## Picking a crystal by its minimum direct gap from crystals with the zinc-blende structure

The task: among 11 crystals with the zinc-blende structure, find one with a minimum direct gap of 3.282 eV, within 0.100 eV. Each candidate takes a G0W0@PBE calculation in ABINIT 10.8.3, run one after another. The structures used here come from an earlier relaxation with r2SCAN, a different method.

The mean atomic mass of every candidate is already known:

```
candidate  mean atomic mass (u)
BAs                          43
CdSe                         96
CuI                          95
SiGe                         50
InP                          73
AlP                          29
BP                           21
GaP                          50
AgI                         117
BeSe                         44
ZnS                          49
```

Earlier results show a rule for crystals with the zinc-blende structure: if the mean atomic mass is higher, the minimum direct gap is mostly smaller. The choice follows this rule.

First comes GaP: 2.587 eV. The result is below the target, so we move to a lower mean atomic mass. The crystal AlP, at 29 u, gives 4.123 eV. A linear estimate from the last two results points to a mean atomic mass near 40 u. The closest remaining candidate is BAs, at 43 u, which gives 4.139 eV. BAs does not follow the rule of thumb, since its result is further from the target. So mean atomic mass is only a rough guide, and the search continues. Since the value is too high, the next candidate has a higher mean atomic mass: ZnS with 49 u, giving 3.248 eV. This crystal meets the target within the tolerance, and the search ends after four runs.